Picking one of the crystals with the Heusler structure by its Debye temperature

The goal is a Debye temperature of 460.1 K, within 10.0 K, among 12 crystals with the Heusler structure. The candidates are calculated one by one with PBE in the unnamed code. Earlier calculations already give the mean nearest-neighbour distance of each candidate, as listed in the table below.

```
candidate	mean nearest-neighbour distance (Å)
FeCo2Si	2.44
Hf2TiMo	2.92
Al2CoRu	2.54
CrCo2Si	2.44
Al2CoPt	2.59
TiAlNi2	2.55
Al2RhRu	2.60
TiNbMo2	2.77
VCo2Si	2.46
TiAlRu2	2.64
TiCo2Hg	2.62
Al2FeCo	2.48
```

To pick candidates, we rely on what earlier results for crystals with the Heusler structure show: those with a larger mean nearest-neighbour distance mostly have a lower Debye temperature.

A first calculation for TiNbMo2 gives a Debye temperature of 292.9 K. Because the result is too low, we choose Al2CoPt next, whose mean nearest-neighbour distance of 2.59 Å is smaller. Its value is 398.5 K. The linear estimate from the last two results is a mean nearest-neighbour distance of about 2.48 Å, so we take Al2FeCo, whose mean nearest-neighbour distance of 2.48 Å is nearest among those left. It gives 648.0 K. Fitting a straight line through the two most recent results gives a mean nearest-neighbour distance of about 2.56 Å, and the nearest remaining candidate, TiAlNi2 at 2.55 Å, yields 461.1 K. With this result the search is complete, as this crystal is the one we set out to find.